PBEsol calculations in Quantum ESPRESSO 7.5 are used to find at which strain along [111] under uniaxial stress the phonon-limited hole mobility at 300 K along the stress of SiC (zinc blende) equals 72.5 cm²/(V s), within 2.0 cm²/(V s). The mobility also draws on other calculations: HSE06 bands from VASP, and GGA electron–phonon couplings from Quantum ESPRESSO. The accessible settings are limited to 0, +1.5, +3 and +4.5 %, and no intermediate values can be run.

At 0 %, the first run gives 168.2 cm²/(V s). With the first run at the end of the available range and its result too high, all remaining candidates lie on one side. +3 % is tried next and gives 77.2 cm²/(V s). A run further on, at +4.5 %, follows because the last step went the right way but stopped short. It gives 72.8 cm²/(V s). This meets the target of 72.5 cm²/(V s) within the tolerance, and no further runs are needed after three runs.